Picking one of the crystals that contain zirconium to match a formation energy

Which of these 14 crystals that contain zirconium reaches a formation energy of −0.470 eV/atom, to within 0.040 eV/atom? Candidates were calculated one by one, PBE+D3(BJ) in GPAW.

The mean nearest-neighbour distance of each candidate is known from earlier calculations:

```
candidate            mean nearest-neighbour distance (Å)
ZrTiAs2Br2 (P2/m)                                  2.591
ZrHf2TiBr4N4 (Fmm2)                                2.274
Zr2HfSeS5 (P3m1)                                   2.563
ZrSn3Se2S6 (C2/m)                                  2.594
ZrWTeS3 (P3m1)                                     2.543
ZrSn2S6 (P-3m1)                                    2.570
ZrBr2Cl2 (P2)                                      2.471
ZrHfSnSe6 (Cm)                                     2.662
Zr3VS8 (P2/m)                                      2.487
ZrSnSe3S (P3m1)                                    2.657
ZrMoS4 (Cm)                                        2.441
ZrTe5 (Cmcm)                                       2.888
ZrHf4Se10 (P-3m1)                                  2.672
ZrHf2SeS5 (P3m1)                                   2.560
```

Previous results for crystals that contain zirconium say that a larger mean nearest-neighbour distance mostly means a higher formation energy, at least within this group. The search relies on that. The calculated formation energy of ZrBr2Cl2, the first candidate, is −1.799 eV/atom. The result is too low. ZrTe5, whose mean nearest-neighbour distance is 2.888 Å and so larger, gives −0.480 eV/atom. That is close enough to −0.470 eV/atom to be within the tolerance, so this crystal is the one sought.